# Searching among crystals that contain chlorine for a given band gap

One of 8 crystals that contain chlorine is wanted whose band gap is 6.703 eV within 0.100 eV. The band gap comes from r2SCAN+D3(BJ) runs in the unnamed code, one crystal per run. All crystal structures had been relaxed with r2SCAN before these calculations.

The table gives the known mean atomic mass of every candidate.

| candidate | structure | mean atomic mass (u) |
|---|---|---|
| Cs4Sn4Br5Cl7 | Pm | 82.71 |
| SrBiClO2 | Cmcm | 72.81 |
| Ba4ClF7 | Pm | 59.81 |
| Cs4Sn4BrCl11 | Pm | 73.82 |
| Cs2Sn2Br5Cl | Pmc2_1 | 93.82 |
| Mg4ClF7 | Pm | 22.14 |
| CsSnCl3 | Pnma | 71.59 |
| Ca4ClF7 | Pm | 27.40 |

Earlier results for crystals that contain chlorine show that those with a higher mean atomic mass mostly have a smaller band gap. This guides the choice of candidates.

The first candidate is SrBiClO2, with a band gap of 3.868 eV. The value falls short of the target, so the next candidate has a lower mean atomic mass. Ca4ClF7, at 27.40 u, gives 6.634 eV. This crystal is the one sought, and the search ends here.